# Screening of crystals that contain palladium for maximum atomic spin moment

Among 12 crystals that contain palladium, a crystal with a maximum atomic spin moment of 3.713 μB within 0.100 μB is sought. The maximum atomic spin moment is obtained for one candidate after another from PBE calculations in VASP. Values of the density of states near the Fermi level from earlier calculations are available for all candidates and are tabulated below.

```
candidate           DOS within 0.2 eV of the Fermi level (states/eV per atom)
Ni3Pd (Pmmm)                                                              1.7
FeNi3Pd3Pt (P-4m2)                                                        1.3
FePd3 (Cu3Au type)                                                        0.9
Fe3NiPdPt (Pmm2)                                                          0.6
Fe2Co7Pd (P3m1)                                                           1.1
NiCuAgPd (Cm)                                                             0.9
MnPdAs (P-62m)                                                            0.4
CoNiPdPt (P4mm)                                                           1.2
FeCo2Pd2 (I4/mmm)                                                         0.9
CoNi2Pd (C2/m)                                                            1.3
CoNiPd2 (Cm)                                                              1.2
Fe2PdRu (Pmmm)                                                            1.1
```

Within crystals that contain palladium, earlier results show a smaller maximum atomic spin moment for most of those with a higher density of states near the Fermi level. This serves as a guide in choosing among the candidates.

The search begins with CoNiPdPt. Its maximum atomic spin moment is calculated as 1.949 μB. With the result too low, a candidate with a lower density of states near the Fermi level is selected, namely Fe3NiPdPt at 0.6 states/eV per atom. It yields 2.937 μB. Since the result falls short of the target, the next candidate should have a lower density of states near the Fermi level. This is MnPdAs (0.4 states/eV per atom), which gives 3.766 μB. This is the crystal that was sought, and the search ends.